This search looks through 9 crystals of space group P4/mmm that contain oxygen for an elastic constant C11 of 234.9 GPa, within 3.0 GPa. I ran MACE-MPA-0 calculations in MACE 0.3.16 for one candidate after another.

The formation energy of each candidate is known from earlier calculations and is listed below.

```
candidate   formation energy (eV/atom)
NdTiSO2                         -2.554
CaIrSO2                         -1.126
Ba2CaHf3O9                      -3.486
Sr2HfTiO6                       -3.395
KLaNb2O6                        -2.819
TiTa3O8                         -2.694
NaLaRu2O6                       -1.795
KScTi2O6                        -2.932
Sr2GePbO6                       -2.022
```

Earlier results for crystals of space group P4/mmm that contain oxygen show that those with a higher formation energy mostly have a lower elastic constant C11. I use this to guide the choice.

Starting candidate: TiTa3O8, result 359.2 GPa.

Since the value exceeds the target, I took NaLaRu2O6, whose formation energy is higher at -1.795 eV/atom. The result was 235.4 GPa.

That matches the target of 234.9 GPa within the tolerance, so this is the crystal I was after.